The aim here is to find the biaxial strain in the (001) plane at which Zn4TeS3 (Cm) has a mean nearest-neighbour distance of 2.345 Å, give or take 0.001 Å. Each run uses PBEsol in VASP 6.6.1. For this, the options are -3, -2, -1 and 0 %, with nothing outside that list.

The first run, at 0 %, gives 2.362 Å. The value so far is too high. Since stretching a crystal usually moves its atoms apart, the next run uses -1 %, which gives 2.353 Å. A straight line through the last two runs reaches the target at about -1.9 %. The nearest available setting is -2 %, which gives 2.344 Å. That falls within tolerance, which finishes the search in three runs.